**A prescribed density for ScAl2InO6 (P-3m1) and the pressure required to reach it**

It is asked at which pressure the density of ScAl2InO6 (P-3m1) reaches 4.87 g/cm³, within 0.01 g/cm³. The question is answered by calculations with PET-MAD-S 1.6 in UPET. The settings open to calculation are restricted to 0, 3, 6 and 9 GPa.

The starting point is 3 GPa, for which 4.92 g/cm³ is found.
The value obtained so far is too high. Since pressure raises the density, the next run is made at 0 GPa, which gives 4.85 g/cm³.
No setting meets the tolerance. The settings 0 GPa and 3 GPa are neighbours, and their results enclose the target of 4.87 g/cm³ without either coming close enough. Of the two, 0 GPa comes closest, giving 4.85 g/cm³. Interpolating linearly between them, the target would be reached at about 0.9 GPa.